### Finding a crystal with a wanted maximum zone-centre phonon frequency without LO shift among crystals of space group Cmcm

The aim is to find, among 9 crystals of space group Cmcm, a crystal whose maximum zone-centre phonon frequency without LO shift is 159 cm⁻¹ within 7 cm⁻¹. Each candidate is calculated in turn with PBEsol in VASP. Earlier calculations supply the mean nearest-neighbour distance for all candidates, which are listed here.

| candidate | mean nearest-neighbour distance (Å) |
|---|---|
| SrSn | 3.18 |
| HfPt | 2.72 |
| Pt | 2.72 |
| RbAuSe | 2.76 |
| TiAl2 | 2.72 |
| CsInCl2 | 3.10 |
| Li4SiO4 | 1.78 |
| Ag2Se | 2.53 |
| LiI | 2.80 |

Earlier results for crystals of space group Cmcm link mean nearest-neighbour distance and maximum zone-centre phonon frequency without LO shift: where the mean nearest-neighbour distance is larger, the maximum zone-centre phonon frequency without LO shift is mostly lower. This rule guides the search.

The search starts with Pt, which gives 181 cm⁻¹. Too high, so the search moves to a larger mean nearest-neighbour distance. RbAuSe, at 2.76 Å, gives 236 cm⁻¹. With RbAuSe, the result moves away from the target despite its mean nearest-neighbour distance. The rule of thumb is only a guide, and the search continues. Since the value is too high, CsInCl2 follows, with its larger mean nearest-neighbour distance of 3.10 Å. The result is 160 cm⁻¹. It is therefore the crystal that was sought, and no further candidates need checking.